# Share of Pd replaced by Ni required for a target mean nearest-neighbour distance in Ti5Pd3Si8 (Pm)

This search determines the share of Pd replaced by Ni that gives Ti5Pd3Si8 (Pm) a mean nearest-neighbour distance of 2.462 Å within 0.004 Å. Each run is a PBEsol calculation in VASP. No runs can be made at settings other than 0, 33.3, 66.7 and 100 %.

At 66.7 %, the first calculation gives 2.422 Å. A second run at 33.3 % is needed to establish the direction, since the first value is too low. It gives 2.448 Å.

Fitting a straight line to the last two results puts the target near 15 %. The run is made at 0 %, the nearest available setting, giving 2.459 Å. With 2.459 Å at 0 %, the target is reached. In total, three runs were needed.